Using SevenNet-l3i5 in SevenNet, I calculate the shear modulus of one candidate at a time until one of 10 crystals that contain hafnium reaches 89 GPa, within 4 GPa. For each candidate, the volume per atom is known from earlier calculations and is given here.

```
candidate      structure  volume per atom (Å³)
Mg2HfGeO6             R3                  10.9
SrHfAl2O6         P4/mmm                  10.2
ZrHfCN              P2/m                  12.4
HfSi3O8             Immm                   9.2
Hf5SN5O               Cm                  13.2
Hf2TiNbO8             Cm                  13.5
BaSrHfTiO6      P4_2/mmc                  13.6
HfTi2Pb3O9          P4mm                  14.2
ZrHfSiC              R3m                  16.0
Hf2Si4SnPbO16       Imm2                  10.4
```

Earlier results on crystals that contain hafnium link a larger volume per atom to a lower shear modulus in most cases, and I rely on that when picking candidates.

My first calculation is for HfTi2Pb3O9, and it gives 26 GPa. The value falls short of the target, so I move to SrHfAl2O6, whose volume per atom of 10.2 Å³ is smaller. The calculation gives 115 GPa. From the last two results, a straight line suggests a volume per atom near 11.4 Å³. I take Mg2HfGeO6, the nearest of those left at 10.9 Å³, and obtain 77 GPa. If I draw a straight line through the last two results, the target falls at a volume per atom of about 10.7 Å³. The closest remaining candidate is Hf2Si4SnPbO16, at 10.4 Å³, and it yields 109 GPa. The search ends without a match. The rule that guided it, together with the results so far, places the wanted volume per atom between 10.4 Å³ and 10.9 Å³, and I have no untried candidate in that interval. Of the crystals I computed, Mg2HfGeO6 came closest at 77 GPa.